### Finding the strain along the line at right angles to a shortest lattice vector under uniaxial stress that gives InSe (single layer) the wanted electron affinity

We want to find the strain along the line at right angles to a shortest lattice vector under uniaxial stress that brings the electron affinity of InSe (single layer) to 4.538 eV, within 0.007 eV. The electron affinity is calculated with r2SCAN, using GPAW. Structural relaxation was done in advance with PBE, and these calculations start from the relaxed structures. Only the settings -1.6, -0.8, 0, +0.8 and +1.6 % can be used for the calculations.

We start at 0 %, which gives 4.463 eV. The value is too low, and a single run does not indicate the direction. A second run at +0.8 % therefore follows, and it gives 4.501 eV. Drawing a straight line through the last two results gives about +1.58 % for the target. The closest setting that can be run is +1.6 %. It gives 4.541 eV. This meets the tolerance, and no further runs are needed.